For W4SeS7 (R3m), where does the in-plane stress hit −2.90 GPa, to within 0.30 GPa, as we vary the biaxial strain in the (0001) plane? We find out with SevenNet-l3i5+D3(BJ) in SevenNet. What we have to work with is a fixed set of settings, namely -1, -0.5, +0.5 and +1 %.

First we try +0.5 %. That gives 1.33 GPa. What we have so far is too high. Physics helps here: more stretching needs more tensile stress. Following that, the next setting is −0.5 %, and it gives −1.36 GPa. Following a straight line through the last two results lands us near −1.07 %. Running at the closest setting, −1 %, we get −2.79 GPa. That result is within the tolerance, and the search ends.